Here we have 10 crystals of two elements, and we look for one with a density of 3.49 g/cm³, within 0.40 g/cm³. The density is calculated for one candidate at a time with RPBE+D4 in VASP.

The table below lists the mean atomic mass of each candidate, which we already know.

```
candidate,structure,mean atomic mass (u)
CoO,R-3m,37
ZnS,P6_3mc,49
TaSi2,P6_222,79
AlN,rock salt,20
Cu3Au,Cu3Au type,97
WGe,rock salt,128
BN,wurtzite,12
ScGa3,Cu3Au type,64
SiO2,P4_12_12,20
SnO2,Pa-3,50
```

Here is a helpful pattern from earlier results: among crystals of two elements, the mean atomic mass and the density mostly rise together. So we let the mean atomic mass guide our choice. The first candidate is WGe, which gives 12.79 g/cm³. Since the result is too high, the next candidate should have a lower mean atomic mass. We take CoO (37 u) and get 6.60 g/cm³. That is too high, so next we try a crystal with a lower mean atomic mass: BN, whose mean atomic mass is 12 u. It gives 3.53 g/cm³. So this is the crystal we were looking for, and the search stops here after three runs.